The question is which of 12 crystals that contain indium has a minimum direct gap of 0.793 eV, within 0.070 eV. The minimum direct gap is calculated with PBE in CP2K, one candidate at a time.

For each candidate, the volume per atom is known from earlier calculations and appears in the following table.

\begin{tabular}{lr}
\hline
candidate & volume per atom (Å³) \\
\hline
AlIn3SbP3 (Pmm2) & 27.4 \\
Al2InSbAs2 (I-4m2) & 27.8 \\
Li2AlInTe4 (I-4) & 32.1 \\
Al4GaIn2Sb7 (Imm2) & 32.0 \\
GaIn3O6 (R-3) & 13.1 \\
ScInN2 (P-4m2) & 15.4 \\
AlIn3P4 (R3m) & 25.2 \\
ScIn2Cu3O6 (C2/m) & 14.1 \\
YV2InO8 (I-4) & 11.8 \\
ScGa2InO6 (P-3m1) & 11.8 \\
Lu3InN4 (P4/mmm) & 13.5 \\
AlInP2 (P3m1) & 23.6 \\
\hline
\end{tabular}

Among crystals that contain indium, a larger volume per atom mostly goes with a smaller minimum direct gap, according to earlier results. The search uses this trend to pick the next candidate.

1. Calculation starts with YV2InO8, whose minimum direct gap comes out at 1.941 eV.
2. Since the result exceeds the target, the next choice is AlIn3P4, whose volume per atom of 25.2 Å³ is larger. It yields 0.828 eV.

With this result the crystal sought is found, and no further candidates are examined.